# Looking among crystals that contain cadmium for a given minimum direct gap

To find a crystal with a minimum direct gap of 2.72 eV, within 0.10 eV, among 11 crystals that contain cadmium, we calculate the minimum direct gap of the candidates one by one, with LDA (VWN) in FLEUR. Before these calculations, the structures had been relaxed with a different method, PBEsol.

The following table shows the mean atomic mass, which is known for every candidate.

```json
[
  {"candidate": "MgCdSeS (Pmm2)", "mean atomic mass (u)": 61.94},
  {"candidate": "Cd4HgTe5 (I-4)", "mean atomic mass (u)": 128.82},
  {"candidate": "ZnCd3F8 (Cmmm)", "mean atomic mass (u)": 46.22},
  {"candidate": "Cd3Hg2S5 (I-4m2)", "mean atomic mass (u)": 89.87},
  {"candidate": "ZnCd2F6 (P-3m1)", "mean atomic mass (u)": 44.91},
  {"candidate": "ZnCd3Se4 (P-43m)", "mean atomic mass (u)": 89.81},
  {"candidate": "MgZnCdO3 (P3m1)", "mean atomic mass (u)": 41.68},
  {"candidate": "ZnCd2Te3 (P3m1)", "mean atomic mass (u)": 112.17},
  {"candidate": "CdS (zinc blende)", "mean atomic mass (u)": 72.23},
  {"candidate": "Zn2CdS3 (I-4m2)", "mean atomic mass (u)": 56.56},
  {"candidate": "MgCd2F6 (P-3m1)", "mean atomic mass (u)": 40.35}
]
```

For crystals that contain cadmium, earlier results suggest that where the mean atomic mass is higher, the minimum direct gap is mostly smaller. That points us toward the next candidate.

The search begins with ZnCd2Te3, whose minimum direct gap turns out to be 0.51 eV.

Since the value is too low, we pick a candidate with a lower mean atomic mass. That is Zn2CdS3, at 56.56 u, which yields 1.44 eV.

That is too low, so we turn to a crystal with a lower mean atomic mass: MgCd2F6, whose mean atomic mass is 40.35 u. It gives 3.65 eV.

A straight line through the last two results puts the target at a mean atomic mass of about 47.17 u. Of the remaining candidates, ZnCd3F8 comes nearest (46.22 u), and it gives 2.66 eV.

That matches the target of 2.72 eV, so this crystal is the one sought.